**Which pressure yields the wanted density in SnP3 (R-3m)**

The goal is the pressure at which SnP3 (R-3m) has a density of 4.21 g/cm³, to within 0.03 g/cm³. Each run uses PET-MAD-S 1.6 in UPET. Only 0, 2, 4 and 8 GPa are open to calculation.

The first run, at 2 GPa, gives 4.37 g/cm³. The result is too high, and pressure raises the density. So 0 GPa is the next setting. It yields 4.21 g/cm³. This is within the tolerance. The search ends.